To see where the volume per atom of CoIrRu (P3m1) comes to 13.22 Å³ within 0.02 Å³, I varied the biaxial strain in the (0001) plane and calculated each case with SevenNet-l3i5 in SevenNet. Runs are possible only at -2.25, -1.5, -0.75 and 0 %.

At 0 %, the first result was 13.37 Å³.

The value so far was too high. Since stretching a crystal usually gives it more volume, I knew which side to go to, and the next run at -0.75 % gave 13.22 Å³. Close enough to the target, so I stopped here.